We look for a crystal among 16 crystals of space group Pm with a minimum optical phonon frequency of 21.76 cm⁻¹, to within 4.00 cm⁻¹. Each run covers one candidate, with SevenNet-l3i5 in SevenNet. Known bulk modulus of the candidates, from earlier calculations:

```
candidate    bulk modulus (GPa)
CoNi2AuSi4               164.47
PdIr3Si2Ge2              153.09
Mg3CdCo2Te6               33.51
PtRu3SiGe3               174.87
PdPt2RuSi4               158.51
CoPtSiGe                 154.51
Mn2FeCoB4                232.30
ZrHf2SnO8                140.44
Ca2ZrSnO6                115.88
NiPd2RuSi4               167.55
Ni3RuSi3Ge               177.75
NiCu4Ag                  134.21
MgZn7Te8                  42.74
CoCu4Ag                  142.46
CdGeH2O4                 113.20
PtRuSiGe                 168.71
```

The choice is guided by earlier results for crystals of space group Pm: there, a higher bulk modulus mostly means a higher minimum optical phonon frequency.

Ni3RuSi3Ge comes first and gives 126.59 cm⁻¹. Above target. The next candidate, Mg3CdCo2Te6, has a lower bulk modulus of 33.51 GPa and gives 22.24 cm⁻¹. This crystal is therefore the one looked for. Search complete after two runs.